The question here is at which pressure the lattice parameter c of NiRu3 (Pmmm) reaches 5.247 Å, within 0.002 Å, and we answer it with PET-OMat-S calculations in UPET. We're limited here, because the only settings available for a run are 0, 2.5, 5 and 7.5 GPa.

We start at 7.5 GPa, which gives 5.202 Å. What we have so far is too low. Physics helps here: pressure usually shortens the lattice parameters. Following that, the next setting is 5 GPa, and it gives 5.216 Å. A straight line through the last two runs reaches the target at about −0.5 GPa. The nearest setting we can use is 0 GPa, and it gives 5.246 Å. That result is within the tolerance, and the search ends.